**Finding a crystal with a given density among crystals of three elements**

Which of 14 crystals of three elements has a density of 7.8 g/cm³, within 0.2 g/cm³? I calculate the density with PBEsol in VASP, one candidate at a time.

The mean atomic mass of all candidates is known beforehand. It is given in the following table.

| candidate | structure | mean atomic mass (u) |
|---|---|---|
| NaGaSe2 | R-3m | 62.7 |
| Ta3VO10 | P-4 | 53.8 |
| TiTa3Ru2 | P4/mmm | 132.1 |
| Al4NiCu3 | P4/mmm | 44.7 |
| CaZnS2 | Pmmn | 42.4 |
| In2BAs3 | Imm2 | 77.5 |
| VSbSe4 | Imma | 81.4 |
| NiCuSn8 | C222 | 107.2 |
| Mg5CdO6 | P-6m2 | 27.5 |
| CoNi2Sn6 | Immm | 98.7 |
| CaCu4As2 | R-3m | 63.4 |
| Ti2TaMo3 | Cmmm | 94.1 |
| Al3P2N | I-4m2 | 26.2 |
| ZrSi3C4 | P3m1 | 27.9 |

Among crystals of three elements, a higher mean atomic mass has mostly gone with a higher density in earlier results, and this guides my choice.

I start with Ta3VO10, which gives 6.6 g/cm³. That is too low, so I take a crystal with a higher mean atomic mass next: CaCu4As2, whose mean atomic mass is 63.4 u. It gives 6.8 g/cm³. From the last two results, a linear estimate puts the target at a mean atomic mass of about 111.4 u. Among the remaining crystals, NiCuSn8 is closest with 107.2 u. It gives 7.8 g/cm³. This is the crystal I was looking for, so the search ends here.